Searching among crystals that contain bismuth for a given band gap

Which of the 10 crystals that contain bismuth has a band gap of 0.477 eV, within 0.020 eV? We calculate the band gap of one candidate after another with LDA in CP2K. From earlier calculations, the volume per atom of each candidate is already known, and the values are listed below.

| candidate | volume per atom (Å³) |
|---|---|
| BiSbTeSeS (P2/m) | 27.37 |
| ScBiO3 (P4mm) | 13.84 |
| Sc3BiTe5Se (Cm) | 28.44 |
| GaInBi2 (P-4m2) | 33.52 |
| BiSb (R3m) | 32.05 |
| GeBi3SbTe7 (P3m1) | 31.40 |
| CuBiSCl2 (Cmcm) | 20.35 |
| Al4Bi2SbAs (P-42m) | 27.88 |
| In2BiAs (I-42d) | 31.77 |
| Bi4Te3Se3 (C2/m) | 30.73 |

Among crystals that contain bismuth, a larger volume per atom has mostly gone together with a smaller band gap in earlier results. This trend, which we apply only within crystals that contain bismuth, guides our choice. We start with Al4Bi2SbAs and obtain a band gap of 0.568 eV. That is too high, so the next candidate should have a larger volume per atom: Sc3BiTe5Se, with 28.44 Å³, which gives 0.483 eV. This crystal satisfies the target of 0.477 eV, which ends the search.